At which biaxial strain in the (010) plane does the minimum direct gap of Ga2O3 (C2/m) reach 2.51 eV, within 0.01 eV? PBE calculations in GPAW are used to find out. The geometries come from a prior relaxation with PBEsol. Only -3, -2, -1 and 0 % can be used as settings for the runs.

At 0 %, the first calculation yields 2.34 eV. Since the first run, at the extreme setting, came out too low, the search can only move in one direction. −1 % comes next and gives 2.41 eV. A straight line through the last two runs reaches the target at about −2.4 %. The nearest available setting is −2 %, which gives 2.47 eV. A straight line through the two latest results crosses the target at roughly −2.7 %. With −3 % as the nearest available setting, the run gives 2.51 eV. The tolerance is met, and the search concludes.